# Pressure and the minimum direct gap of Sn3Se4S2 (R3)

This search looked for the pressure that brought the minimum direct gap of Sn3Se4S2 (R3) to 0.774 eV, within 0.006 eV, using PBE+D3(BJ) calculations in VASP. Only 0, 0.5, 1, 1.5 and 2 GPa were available as settings for the runs.

At 0 GPa, the first result was 0.885 eV. Starting from an extreme setting gave a value that was too high. With every remaining setting on one side, 0.5 GPa was tried next, and the result was 0.858 eV. The straight line through the two latest points met the target at about 2.06 GPa. At 2 GPa, the nearest available setting, the result was 0.774 eV. The result matched the target of 0.774 eV within the tolerance, and no further runs were made.